# Search for a target formation energy among crystals that contain cadmium

The search covers 9 crystals that contain cadmium, with the goal of a formation energy of -0.64 eV/atom to within 0.02 eV/atom. Candidates are calculated one by one with PBE as implemented in GPAW. The table below lists the mean nearest-neighbour distance of each candidate, taken from earlier calculations.

```
candidate   structure  mean nearest-neighbour distance (Å)
Cd2TeSe          R-3m                                 2.93
Ga2CdSe4          I-4                                 2.49
LiY3Cd2Pd2       R-3m                                 2.90
MgCd3Se2S2       P3m1                                 2.58
MgCdS2            R3m                                 2.49
SrCdGe          P-6m2                                 2.95
Cd2BiAsS6       P-31m                                 2.53
CdSnSeS           R3m                                 2.84
MgCd3Te4           Cm                                 2.84
```

The choice is guided by earlier results for crystals that contain cadmium, in which a larger mean nearest-neighbour distance was mostly accompanied by a higher formation energy.

1. The first candidate is Cd2BiAsS6, whose formation energy comes out as -0.21 eV/atom.
2. This is too high, so the next candidate should have a smaller mean nearest-neighbour distance: Ga2CdSe4, with 2.49 Å. It gives -0.63 eV/atom.

This is close enough to the target of -0.64 eV/atom, and the search among the crystals ends here.